Calculations with PBEsol in the unnamed plane-wave code tell us at which biaxial strain in the plane normal to [001] the band gap of Na2S (antifluorite) equals 2.24 eV within 0.01 eV. Only the settings -3, -2.5, -2, -1.5, -1, -0.5, 0, +0.5, +1, +1.5, +2, +2.5 and +3 % are available for a run, and the search stays within them.

A first run at 0 % returns 2.43 eV. The result lies above the target, and one run leaves the direction open. We therefore calculate at -1.5 % and find 2.48 eV. Since the value moves away from the target, the search continues on the other side at +0.5 % and finds 2.40 eV. A linear estimate from the last two runs puts the target near +4.50 %. We run the nearest available setting, +3 %, and obtain 2.24 eV. This lies within the tolerance, so the search stops after four runs.